Which of 9 crystals that contain hafnium has a bulk modulus of 121.4 GPa, within 6.0 GPa? This was determined by calculating the bulk modulus of one candidate at a time in UPET with PET-OMat-S.

The following table lists the previously calculated formation energy of each candidate.

```
candidate          formation energy (eV/atom)
HfSi5SnC5 (P3m1)                         0.13
HfTi2N3 (C2/c)                          -1.78
HfPtSi2 (Pmn2_1)                        -0.62
Hf8Al3Ge (P422)                         -0.37
HfTaNb4N6 (P3m1)                        -1.07
HfTiCr2N4 (P2/m)                        -1.12
ScHf2V (Pmm2)                            0.22
Hf3Zn2Ga3Co (P-6)                       -0.36
Hf6TaSi7 (C2/m)                         -0.49
```

Earlier results for crystals that contain hafnium indicate that those with a higher formation energy mostly have a lower bulk modulus, and the choice was guided by this. Starting with Hf3Zn2Ga3Co, a value of 114.3 GPa is found. As the result is below the target, Hf6TaSi7 was chosen next for its lower formation energy (-0.49 eV/atom). This gives 118.8 GPa. The search therefore stops here, since this is the crystal that was sought.